Runs with PBE in GPAW 26.7.0 are used to find the biaxial strain in the (001) plane at which BaCaTi2O6 (Amm2) reaches a volume per atom of 12.589 Å³. A deviation of up to 0.010 Å³ is accepted. The settings available for runs are -1.5, -1, -0.5 and 0 %, and no others.

A run at 0 % comes first. It gives 12.673 Å³. The current value is too high. The next setting follows from physics, because stretching a crystal usually gives it more volume. We choose −0.5 %. It yields 12.586 Å³. This falls within the tolerance of the target value, 12.589 Å³. The search ends after two runs.